The task is to find, among 9 crystals of space group I-42m, one with a minimum direct gap of 1.80 eV within 0.07 eV. Candidates are calculated one after another using HSE06 in VASP. The geometries come from an earlier relaxation with PBEsol. We already know the mean atomic mass of all the candidates. The values are listed below.

```
candidate   mean atomic mass (u)
Al4SbAs2P                     51
CsLaSn2O6                     61
Cu2ZnSnSe4                    78
KAg2AsO4                      49
ZrHf2TiS8                     63
CdCu2SnS4                     61
Tl2HgSiTe4                   143
Al4SbAs3                      57
NaTi2BiO6                     42
```

Earlier results for crystals of space group I-42m show that those with a higher mean atomic mass mostly have a smaller minimum direct gap, and we use this to guide the choice.

The first candidate is ZrHf2TiS8, whose minimum direct gap comes out at 1.64 eV.

The result is below the target, so we move to a crystal with a lower mean atomic mass. We choose Al4SbAs3 (57 u), which gives 1.80 eV.

That matches the target of 1.80 eV within the tolerance, and the search is complete after two runs.